# Finding a target electron affinity within films with (11-20) faces

Among 11 films with (11-20) faces, we look for an electron affinity of 4.09 eV, allowing a tolerance of 0.09 eV. The electron affinity is computed with HSE06@PBE in GPAW 26.7.0, one candidate at a time. The crystal structures had been relaxed with PBEsol before these calculations.

As a starting point, the table below gives the band gap of each candidate, taken from earlier calculations.

| candidate | crystal structure | film | band gap (eV) |
|---|---|---|---|
| YAlO3(11-20) | R-3c | 10.5 Å | 5.80 |
| Al2O3(11-20) | R3m | 9.1 Å | 5.11 |
| CaSb2O6(11-20) | P-31m | 7.9 Å | 3.43 |
| SrCdF4(11-20) | R-3m | 5.9 Å | 5.95 |
| GaAlN2(11-20) | R3m | 6.3 Å | 3.28 |
| YHSe(11-20) | P-6m2 | 9.5 Å | 2.52 |
| GaInP2(11-20) | R3m | 6.0 Å | 1.09 |
| MgCdSeS(11-20) | P3m1 | 6.3 Å | 3.35 |
| GeTe(11-20) | R3m | 16.6 Å | 0.89 |
| AlInAs2(11-20) | R3m | 8.3 Å | 1.78 |
| SiGe(11-20) | R-3m | 7.9 Å, H-capped | 1.82 |

For films with (11-20) faces, earlier results indicate that the electron affinity is mostly smaller when the band gap is larger. The search makes use of this. For GaInP2(11-20), the first candidate, the electron affinity comes out as 4.59 eV. Since the result is too high, the next candidate should have a larger band gap. We choose SiGe(11-20), with 1.82 eV, and obtain 3.11 eV. A linear estimate from the last two results places the target near a band gap of 1.34 eV. The closest remaining candidate is AlInAs2(11-20) (1.78 eV), which yields 3.73 eV. For the wanted crystal, the guiding rule and the computed results point to a band gap in the range from 1.09 eV to 1.78 eV. None of the candidates not yet tried lies within that range, and so the search stops after the three runs. The nearest value we obtained was 3.73 eV, for AlInAs2(11-20).